One candidate at a time, the transverse speed of sound of 10 crystals of space group R32 is calculated with MACE-MPA-0 in MACE 0.3.16 until one comes to 2.1 km/s within 0.1 km/s.

Earlier calculations supply the mean nearest-neighbour distance for the candidates, tabulated here.

```
candidate   mean nearest-neighbour distance (Å)
LaCr2BO6                                  1.772
CrFeO3                                    2.019
Ga3InB4O12                                1.515
GaInS3                                    2.500
Ta2CuAgO6                                 2.053
AlInSe3                                   2.617
ZnSiO3                                    1.852
AlInS3                                    2.468
AlInO3                                    1.987
AlGaSe3                                   2.547
```

Among crystals of space group R32, a larger mean nearest-neighbour distance has mostly gone with a lower transverse speed of sound in earlier results. The choice follows this.

Starting with Ta2CuAgO6, the calculated transverse speed of sound is 2.9 km/s. As the value is above the target, AlInS3 is chosen next for its larger mean nearest-neighbour distance of 2.468 Å. It yields 2.8 km/s. Too high, so the search moves to a larger mean nearest-neighbour distance and takes AlInSe3, with 2.617 Å. The result is 1.9 km/s. The straight line through the two latest results meets the target at a mean nearest-neighbour distance near 2.584 Å. The next candidate, AlGaSe3 (2.547 Å), returns 2.1 km/s. Close enough to 2.1 km/s, so this crystal is the one looked for.